Which of 11 crystals that contain nickel has a maximum lasting d-shell moment of 0.389 μB, within 0.070 μB? To find out, the maximum lasting d-shell moment is calculated with PBEsol+DMFT in w2dynamics for one candidate at a time. The atomic positions and cell shapes had already been relaxed with r2SCAN before the present calculations. The calculations assume a paramagnet at 600 K.

For each candidate, the maximum instantaneous d-shell moment is already known from earlier calculations, and we list it below.

| candidate | structure | max. instantaneous moment of a d shell (μB) |
|---|---|---|
| Ga2Ni9Ge | P-3m1 | 1.01 |
| CoNi3Ag4 | R3m | 1.91 |
| NiAuO2 | R-3m | 1.76 |
| Ti3NiS6 | R-3 | 1.50 |
| InNiBi | half-Heusler | 0.95 |
| CoNiS2 | R-3m | 1.25 |
| InNi | CsCl type | 0.93 |
| Sr2Ni2S5O | Amm2 | 1.07 |
| Ni2Pt2W | C2/m | 1.03 |
| Ni4W | I4/m | 1.04 |
| VNiO3 | R-3 | 1.87 |

Among crystals that contain nickel, a larger maximum instantaneous d-shell moment mostly goes with a larger maximum lasting d-shell moment, as earlier results show. This tells us which candidates to try first.

The search opens with InNiBi, which gives 0.050 μB.

To raise the value, the next candidate is Sr2Ni2S5O, with a larger maximum instantaneous d-shell moment, namely 1.07 μB. Its result is 0.150 μB.

The linear estimate from the last two results is a maximum instantaneous d-shell moment of about 1.36 μB. Among the remaining crystals, CoNiS2, with 1.25 μB, is nearest, and its value is 1.013 μB.

The outcome of this search is negative. Judging from the values already obtained and from the rule that guided the choice of candidates, the crystal sought would have a maximum instantaneous d-shell moment somewhere between 1.07 μB and 1.25 μB. Among the candidates not yet tried, there is none in this range. The closest value we obtained was 0.150 μB, for Sr2Ni2S5O.